### Determination of the biaxial strain in the (0001) plane that gives MoTeSe (P6_3mc) a specified volume per atom

For MoTeSe (P6_3mc), the biaxial strain in the (0001) plane is sought at which the volume per atom equals 22.10 Å³ within a tolerance of 0.05 Å³. The volume per atom is calculated with PBE+D3(BJ) using VASP 6.6.1. Calculations are available only at -1.6, -0.8, 0, +0.8 and +1.6 %.

The first run, at 0 %, gives 21.79 Å³. Stretching a crystal usually gives it more volume, as is known. As the value so far is too low, the search continues with +1.6 %, which produces 22.34 Å³. On a linear estimate from the last two points, the target would be met at about +0.90 %. A run at +0.8 %, the nearest setting available, gives 22.07 Å³. This is within the tolerance of the target, and the search ends here.